For GaInS2 (P6_3mc), the question was at which biaxial strain in the (0001) plane its effective hole mass would equal 0.27 mₑ, within 0.01 mₑ. It was answered with PBE+D3(BJ) calculations run in VASP. No runs were possible at settings other than -1.5, 0, +1.5 and +3 %.

The first calculation was done at -1.5 % and gave 0.36 mₑ. Because the first run had already used an extreme setting and its value was too high, the search could only move in one direction. The next run used 0 %, which gave 0.32 mₑ. A linear estimate from the last two runs put the target at about +1.9 %, so the next run was at +1.5 %, the closest setting available. It gave 0.27 mₑ. The result matched the target of 0.27 mₑ within the tolerance, and no further runs were made.